This entry records a search over pressure for Mo2Te3Se (P3m1). The target is a minimum direct gap of 0.862 eV, within 0.007 eV, and each run is an LDA calculation in PySCF 2.15.1. Before these calculations I relaxed the structures with rev-vdW-DF2. The available runs cover 0, 1, 2 and 4 GPa and nothing in between.

I start at 0 GPa and get 0.849 eV. My first run used a setting at one end of the available range, and the value came out too low. That left only the settings on one side. I ran 2 GPa next, and it gave 0.912 eV. The target lies between the results at 0 GPa and 2 GPa, so I run 1 GPa, between them. It gives 0.882 eV. No available setting hits the target of 0.862 eV within the tolerance. It lies between the results of 0 GPa and 1 GPa, which are next to each other. Of these two, 0 GPa comes closest, giving 0.849 eV. By a straight line between them, the target would be reached at about 0.4 GPa.